The aim was to find the biaxial strain in the (0001) plane at which the in-plane stress of Zn2SeS (P3m1) reached -2.37 GPa, within 0.20 GPa. This was determined by calculations with PBEsol in VASP. At no setting other than -1.6, -0.8, +0.8 and +1.6 % was a run possible.

At +0.8 %, the starting point, the result was 1.11 GPa. The result up to this point was too high. Because more stretching needs more tensile stress, the setting was changed to -1.6 %. This gave -2.38 GPa.

This lay within the tolerance, and no further settings were tried. Interpolating between the runs, exactly -2.37 GPa would have been reached at about -1.593 %.